We want to know at which biaxial strain in the (001) plane the in-plane stress of Ir2SiGe (P2_1) comes to -3.697 GPa, allowing a deviation of 0.400 GPa. Calculations with PET-MAD-S 1.6 in UPET give the answer. The runs can only be made at the following settings: -1.5, -0.75, +0.75 and +1.5 %.

We start at +1.5 %. This gives 3.467 GPa. We know that more stretching needs more tensile stress. With the current value too high, this points to -0.75 % as the next setting, which gives -1.785 GPa. From the last two runs, a linear estimate gives about -1.57 %. The run at -1.5 %, the nearest setting available, yields -3.651 GPa. With this result close enough to -3.697 GPa, the search ends after three runs.